Finding the biaxial strain in the (001) plane at which Mn2Sb (P4/nmm) has the wanted maximum atomic spin moment

At which biaxial strain in the (001) plane does Mn2Sb (P4/nmm) reach a maximum atomic spin moment of 3.15 μB, within 0.01 μB? We settle this with PBE calculations done in Quantum ESPRESSO 7.5. The available settings are -2.4, -1.6, -0.8 and 0 %, and any answer must come from this list.

At 0 %, the starting point, the result is 3.30 μB. The first run already used the setting at the end of the range, and its value came out too high. Only settings on one side remain, so the next run used -1.6 %, which gave 3.20 μB. The last two runs define a straight line that crosses the target at about -2.40 %. At -2.4 %, the closest setting we can use, the result is 3.14 μB. That result falls inside the tolerance, and the search ends after three runs.